For Mg5Hg3SeS7 (P3m1), we look for the biaxial strain in the (0001) plane that gives a density of 4.29 g/cm³ (within 0.01 g/cm³). Calculations with r2SCAN in VASP 6.6.1 will tell us. Runs are possible at -2, -1, 0, +1 and +2 %, and at no other setting.

Our starting point is 0 %. There the value is 4.38 g/cm³. We are too high at the moment. Recall that stretching a crystal usually lowers its density. This points us to +1 %, which gives 4.34 g/cm³. A linear estimate from the last two runs puts the target near +2.2 %. We take the closest setting we have, +2 %. The result is 4.29 g/cm³. That does it. The setting +2 % gives 4.29 g/cm³, which meets the target of 4.29 g/cm³, after three runs.